Problem: find the strain along [111] under uniaxial stress for which the transverse strain of LiH (rock salt) is 0.05 %, within 0.01 %. Method: calculations with PBE, carried out in VASP. Only the settings -2, -1, +1 and +2 % are available for the runs, so the answer has to be one of these.

We start at +2 %. The result is -0.05 %. The value so far is too low. Since a crystal that is stretched in one direction usually shrinks across it, the next setting to try is +1 %, which gives -0.03 %. A linear estimate based on the last two runs gives about -3.0 %. Running at the nearest setting, -2 %, yields 0.10 %. A straight line through the last two runs reaches the target at about -0.8 %. The nearest available setting is -1 %, which gives 0.04 %. This is within the tolerance of the target, so the search ends here.